Our question: at what pressure does the mean nearest-neighbour distance of NbP (I4_1md) reach 2.5053 Å, within 0.0020 Å? We answer it with PBEsol calculations in VASP. The available settings are 0, 2, 4 and 6 GPa. No values in between can be computed here.

The first run is at 0 GPa. It gives 2.5174 Å.

We are too high at the moment. Recall that pressure usually brings the atoms closer together. This points us to 2 GPa, which gives 2.5095 Å.

From a straight line through the last two results, we expect the target near 3.1 GPa. The nearest setting on offer is 4 GPa. There we get 2.5020 Å.

Neither 2 GPa nor 4 GPa works. They are neighbouring settings, and the target of 2.5053 Å lies between their results, but outside the tolerance of each. The best we can offer is 4 GPa, with 2.5020 Å. A straight line between the two points crosses the target at about 3.1 GPa.